Calculations with rev-vdW-DF2 in Quantum ESPRESSO 7.5 were run to find the pressure that brought the minimum direct gap of AlB2N3 (C2/m) to 2.987 eV within 0.006 eV. The available runs covered 0, 0.5, 1 and 1.5 GPa, and nothing in between or beyond.

The search started at 0 GPa, which gave 2.905 eV. Since the first run was already at the limit of the range and gave too low a value, the remaining settings all lay in one direction. 1 GPa was selected next. Result: 2.990 eV. This satisfied the target value, 2.987 eV, within the tolerance. The search was stopped after two runs.